Among 12 crystals of space group R-3m, one with a longitudinal speed of sound of 5.998 km/s, within 0.100 km/s, was sought. Candidates were calculated one after another with CHGNet 0.3.0, using the chgnet package.

The following table lists the mean nearest-neighbour distance of every candidate, as obtained in earlier calculations.

```
candidate   mean nearest-neighbour distance (Å)
Mn3Co2O5                                  2.194
Ni3Cu2SbO8                                1.971
TiCuO2                                    1.916
NiCu5O8                                   1.940
Y2C                                       2.479
CdNiO2                                    2.208
CoCu3Pd4O8                                1.954
Pt                                        2.807
GaP                                       2.360
Co3CuPd4O8                                1.947
Li4Co3RuO8                                2.008
HfGeO4                                    2.132
```

In earlier results for crystals of space group R-3m, those with a larger mean nearest-neighbour distance tended to have a lower longitudinal speed of sound. Candidates were chosen with this in mind. First, NiCu5O8 was taken, giving a longitudinal speed of sound of 5.553 km/s. The result was too low, so a crystal with a smaller mean nearest-neighbour distance was taken next: TiCuO2, whose mean nearest-neighbour distance is 1.916 Å. It gave 5.946 km/s. This was the crystal sought, and the search ended after two runs.